Calculations with VASP 6.6.1 at the LDA level were used to find the biaxial strain in the (10-10) plane for which the density of CrRe2 (P-3m1) lies within 0.04 g/cm³ of 17.80 g/cm³. Only a fixed set of settings could be run, namely -2.4, -1.2, 0, +1.2 and +2.4 %.

The starting point was 0 %, where the value came out as 17.37 g/cm³. It is known that stretching a crystal usually lowers its density. Because the current value was too low, this pointed to -1.2 % as the next setting, and the run there gave 17.59 g/cm³.

According to a linear estimate, the target lies at about -2.3 %. The run at -2.4 %, as close to this as the settings allow, gave 17.81 g/cm³. The result meets the target of 17.80 g/cm³ within the tolerance, which ended the search after three runs.

For reference, every run mentioned in this article appears in the table below, in the sequence in which it was made.

```
strain (%)	density (g/cm³)
0	17.37
-1.2	17.59
-2.4	17.81
```